This section looks for the pressure that gives K2TeOF4 (Cmcm) a minimum direct gap of 5.24 eV, within 0.01 eV. All runs use r2SCAN in VASP. Calculations are available only at 0, 1.5, 3 and 4.5 GPa.

Run 1 is at 1.5 GPa and gives 5.39 eV.

This value is too high. One run does not show which way to go. A second run is therefore made at 0 GPa. It gives 5.48 eV.

By a straight line through the last two results, the target lies at about 4.0 GPa. Of the available settings, 4.5 GPa is nearest. It yields 5.24 eV.

This value is close enough to the target. The search is complete.